Search among iron-doped crystals that contain silicon for a given change in volume per atom

Which of 14 iron-doped crystals that contain silicon has a change in volume per atom within 0.070 % of -1.598 %? Candidates are calculated one by one with PBEsol in the unnamed plane-wave code.

For each candidate, the distance to the site's neighbours from earlier calculations is given below.

| candidate | crystal structure | defect | mean distance to neighbours (Å) |
|---|---|---|---|
| BaSi2 | Pnma | Fe-doped, cell of 48 atoms | 2.3816 |
| MnAl2Si | P6_3/mmc | Fe-doped, cell of 32 atoms | 2.5568 |
| Si | Cmcm | Fe-doped, cell of 36 atoms | 2.2422 |
| Co3NiSi8 | Cmmm | Fe-doped, cell of 24 atoms | 2.2922 |
| Al2SiGeO7 | Cm | Fe-doped, cell of 44 atoms | 1.7585 |
| BaPtSi3 | I4mm | Fe-doped, cell of 25 atoms | 2.2951 |
| CoNiSi4 | P4/mmm | Fe-doped, cell of 24 atoms | 2.2884 |
| PdPt3Si4 | Pm | Fe-doped, cell of 32 atoms | 2.5633 |
| Si2Ge3Sn | P3m1 | Fe-doped, cell of 24 atoms | 2.2952 |
| Si7Ge2SnC6 | Pm | Fe-doped, cell of 32 atoms | 1.9887 |
| Co3IrSi4 | R3 | Fe-doped, cell of 32 atoms | 2.5267 |
| PtSi | Pnma | Fe-doped, cell of 32 atoms | 2.5628 |
| Ta2Si | I4/mcm | Fe-doped, cell of 24 atoms | 2.5528 |
| Ni3PdSi4 | Pm | Fe-doped, cell of 32 atoms | 2.4874 |

The candidates are iron-doped crystals that contain silicon. For such iron-doped crystals that contain silicon, earlier results link a larger distance to the site's neighbours with a smaller change in volume per atom in most cases. The choice relies on this link.

The first candidate is Fe-doped BaSi2, with a change in volume per atom of -0.361 %.

To bring the value down, Fe-doped PdPt3Si4 is calculated next, with a larger distance to the site's neighbours of 2.5633 Å. It yields -1.531 %.

The value falls inside the tolerance. This is the crystal the search was for.